The strain along [0001] under uniaxial stress that gives HfTiCN (R3m) a chosen mean nearest-neighbour distance

The task is to find the strain along [0001] under uniaxial stress that brings the mean nearest-neighbour distance of HfTiCN (R3m) to 2.213 Å, within 0.001 Å. Each run uses PBE in VASP 6.6.1. Runs are possible at 0, +1.2, +2.4 and +3.6 % only.

The initial setting is 0 %, and the result is 2.208 Å. The value so far is too low. Since stretching a crystal usually moves its atoms apart, the search moves to +2.4 %, which gives 2.217 Å. A straight line through the last two runs reaches the target at about +1.3 %. The nearest available setting is +1.2 %, and it gives 2.212 Å. This meets the target of 2.213 Å within the tolerance, so no further run follows.

All runs appear below in the sequence in which they were carried out.

```json
[
  {"strain (%)": 0, "mean nearest-neighbour distance (Å)": 2.208},
  {"strain (%)": 2.4, "mean nearest-neighbour distance (Å)": 2.217},
  {"strain (%)": 1.2, "mean nearest-neighbour distance (Å)": 2.212}
]
```